Among 15 crystals of space group P3m1 that contain gold, I search for a longitudinal speed of sound of 3.395 km/s within 0.060 km/s, using PET-OMat-S in UPET 0.3.1 for one candidate after another.

I list below the volume per atom of each candidate, as known from earlier calculations.

```
candidate	volume per atom (Å³)
Ni2AuPtSi2	14.24
InCuAuBi	22.60
NiAuSnBi	21.63
In4Au3Sn2	25.25
Y2MgAu2Sn	23.91
Al2NiAu	15.13
InAgAu4Sn6	24.84
CoCuAuSn	17.47
InAuPdSb	22.16
NiAuPd2	15.01
In2Cu2Au	18.55
YAuS2	24.66
InAu2SnSb	25.22
In2Ni2Au	17.43
InAu2PdSb	22.39
```

My choice was guided by earlier results for crystals of space group P3m1 that contain gold. In these, a larger volume per atom mostly comes with a lower longitudinal speed of sound.

InCuAuBi comes first, and its longitudinal speed of sound is 2.957 km/s.

To bring the value up, I pick In2Cu2Au, with a smaller volume per atom (18.55 Å³), and get 3.388 km/s.

It matches the target of 3.395 km/s, so the search ends with this crystal.